Looking for the thickness of a film with (111) faces that gives Mg2Si (antifluorite) the wanted band gap

Task: tune the thickness of a film with (111) faces until Mg2Si (antifluorite) has a band gap of 0.998 eV, within 0.020 eV. All runs are r2SCAN in GPAW 26.7.0. The available settings are limited to 3.7, 7.3, 11 and 14.6 Å, and the answer must be sought among these.

We started at 14.6 Å and got 0.718 eV. First run was at the edge of the available settings, and the value fell short. That leaves only settings on one side to try. Running 11 Å next: 0.816 eV. The last step helped but didn't reach the target. Next, 3.7 Å, with 1.166 eV. With the target between 3.7 Å and 11 Å, the next run is at 7.3 Å. It gives 1.007 eV. This falls within the tolerance of the target, and the search ends after four runs.